### Tuning the mean nearest-neighbour distance of AlN (zinc blende) through the share of Al replaced by In

This search targets a mean nearest-neighbour distance of 2.098 Å (within 0.030 Å) for AlN (zinc blende) by varying the share of Al replaced by In. All runs use PET-OMat-S+D3(BJ) in UPET. The settings available to me were 0, 25, 50, 75 and 100 %, and I have no results in between.

A first calculation at 0 % results in 1.893 Å.

I began at an extreme of the setting range and obtained a value below the target. That left settings on one side only, and I continued with 50 %, which yielded 1.977 Å.

The last step helped but did not go far enough. A run further on, at 75 %, yields 2.011 Å.

I continue in the same direction to 100 %, as the previous step was too short. It gives 2.172 Å.

I could not find a setting that reaches 2.098 Å within the tolerance. The neighbouring settings 75 % and 100 % bracket the target, yet both miss it. I report 100 % as the closest, at 2.172 Å, and a straight line between the two results crosses the target at roughly 89 %.